### Finding a wanted minimum direct gap within films with (001) faces

Which of 13 films with (001) faces has a minimum direct gap of 4.321 eV, within 0.200 eV? To answer this, r2SCAN+rVV10 calculations in the unnamed plane-wave code were run for one candidate at a time. For reference, the candidates' mean nearest-neighbour distances from earlier calculations were as follows.

```
candidate    crystal structure    film  mean nearest-neighbour distance (Å)
TiO2(001)             I4_1/amd  16.7 Å                               1.9293
SrGeF6(001)              Fm-3m  12.6 Å                               1.8642
MgO(001)             rock salt  12.6 Å                               2.0932
NaMgF3(001)               Pnma   5.4 Å                               1.9848
ZnGeO3(001)               Pnma  10.0 Å                               1.8953
MoPbO4(001)             I4_1/a   9.0 Å                               1.8989
ZrSiO4(001)             I4_1/a  10.5 Å                               1.7276
TaInO4(001)               P2/c  10.3 Å                               1.9346
BeO(001)              P4_2/mnm  12.1 Å                               1.5855
PbS(001)             rock salt  15.1 Å                               2.8304
CdO(001)              P4_2/mnm   5.4 Å                               2.1353
BaMoO4(001)             I4_1/a   9.5 Å                               1.9252
ZnMoO4(001)               P2/c   4.9 Å                               1.7876
```

The search drew on earlier results for films with (001) faces, in which a larger mean nearest-neighbour distance mostly coincided with a smaller minimum direct gap.

The first calculation, for NaMgF3(001), returned 6.501 eV. The result lay above the target. The next candidate, CdO(001), had a larger mean nearest-neighbour distance (2.1353 Å) and gave 0.688 eV. The last two results, joined by a straight line, pointed to a mean nearest-neighbour distance of about 2.0412 Å. Among the remaining crystals, MgO(001) was closest at 2.0932 Å, giving 4.239 eV. With this result inside the tolerance, the crystal was identified and no further candidates were examined. The search used three runs.